**Search for the strain along the line at right angles to a shortest lattice vector under uniaxial stress at which W3MoS8 (single layer) reaches a target electron affinity**

Sought: the strain along the line at right angles to a shortest lattice vector under uniaxial stress at which W3MoS8 (single layer) has an electron affinity of 3.748 eV, within 0.009 eV. Calculated with PBE in CP2K 2026.2. Geometries come from a prior relaxation with PBEsol. The settings open to calculation are -2, -1, 0, +1 and +2 %, and no others.

The first run, at +2 %, gives 3.875 eV.

The result of the first run, made at an end of the range, is too high. Only settings on one side are left, and +1 % comes next, giving 3.806 eV.

A linear estimate through the last two results gives about +0.2 %. Nearest available is 0 %: 3.744 eV.

This is within the tolerance. The search is complete after three runs.